Runs with SevenNet-0 in SevenNet are used to find the share of Ni replaced by Pd at which the volume per atom of CoNi3Si8 (Pmmm) equals 13.97 Å³ within 0.10 Å³. Calculations are available only at the following settings: 0, 33.3, 66.7 and 100 %.

At 0 %, the result is 13.25 Å³.

Starting at an extreme setting gave a value below the target. The remaining candidates therefore all lie on one side, and 33.3 % is tried next. The result is 13.92 Å³. Here the result meets the tolerance, and the search ends.